We want to find the biaxial strain in the (001) plane at which the density of Ni2Pt4SiGe2 (Amm2) comes to 13.893 g/cm³, to within 0.020 g/cm³, using PET-OMat-S calculations in UPET. The available settings are -3, -2, -1 and 0 %, and any answer must come from this list.

The search begins at 0 %, with a result of 13.623 g/cm³.

Our current value was too low. Physics helps here: stretching a crystal usually lowers its density. That fixes the side of the next setting, -1 %, and the run there gave 13.761 g/cm³.

Taking a straight line through the last two runs, we expect the target near -2.0 %. The run at -2 %, the nearest setting available, gives 13.884 g/cm³.

That meets the target of 13.893 g/cm³ within the tolerance, which ends the search after three runs.